For FeNi2Pt3 (Pmmm), we look for the biaxial strain in the (001) plane that brings the mean nearest-neighbour distance to 2.661 Å, within 0.001 Å. Each run uses PET-OMat-S in UPET. The settings we can actually compute are 0, +0.5, +1 and +1.5 %, and that is the full list.

We begin with 0 %, which gives 2.647 Å. Right now we are too low. Here the physics helps: stretching a crystal usually moves its atoms apart. That points us to +1 %, which gives 2.661 Å. This one lands close enough to 2.661 Å, inside the tolerance, and the search ends.